### Matching a wanted effective electron mass within crystals that contain aluminium: a computational search

Using VASP with PBEsol, we calculate the effective electron mass of 12 crystals that contain aluminium, one at a time, until one reaches 0.617 mₑ within 0.020 mₑ.

The table below lists the minimum direct gap for every candidate, taken from earlier calculations.

```
candidate           minimum direct gap (eV)
Sc3Al2GaN6 (Amm2)                       1.7
Y3AlN4 (Cm)                             1.7
YSc2Al2N5 (Immm)                        0.7
Al4GaBN6 (P3m1)                         3.5
YAl2Ga3N6 (P3m1)                        2.1
AlGa2Ag3S6 (P31c)                       1.2
Al2AsN (Cm)                             1.6
Sc2Al3BN6 (Cm)                          3.0
Sc2AlGaN4 (P4/mmm)                      0.7
AlIn2SbP2 (I-4m2)                       0.4
LaYScAlO6 (I-4)                         3.5
YAl2Ga4InN8 (Pm)                        1.5
```

In earlier results for crystals that contain aluminium, candidates with a larger minimum direct gap were mostly those with a larger effective electron mass. This informs which one we try next. Our first calculation, for YSc2Al2N5, yields 0.313 mₑ. The value is too low, and Sc3Al2GaN6, having a larger minimum direct gap of 1.7 eV, is therefore examined. It gives 0.616 mₑ. This crystal fits the search, and no further candidates need to be checked.